SiO2 (P3_221): setting the density by changing the strain along [0001] under uniaxial stress

At which strain along [0001] under uniaxial stress does the density of SiO2 (P3_221) reach 2.609 g/cm³, within 0.004 g/cm³? Calculations with WC in GPAW answer this. Only the values -2, -1, 0, +1 and +2 % can be sampled in the calculations.

The first run, at 0 %, gives 2.568 g/cm³.

The value so far is too low. We know that stretching a crystal usually lowers its density. The next run therefore used −1 %. It gave 2.589 g/cm³.

A straight line through the last two runs reaches the target at about −2.0 %. The nearest available setting is −2 %, which gives 2.608 g/cm³.

This result lies close enough to the target of 2.609 g/cm³. The search stops after three runs.